This section traces a search for the biaxial strain in the (100) plane at which the density of Si3Ge5 (Pmm2) equals 4.05 g/cm³, within 0.01 g/cm³, based on PET-OMat-S calculations performed in UPET. It should be kept in mind that the calculations were restricted to -1.5, -0.75, 0, +0.75 and +1.5 %.

A first calculation at 0 % gives a value of 4.15 g/cm³.

The current value is too high, and the physics offers a clear guide here: stretching a crystal usually lowers its density. Following this, the search turns to +1.5 %, where the value is 4.05 g/cm³. With the result now inside the tolerance, the search ends. It required two runs in all.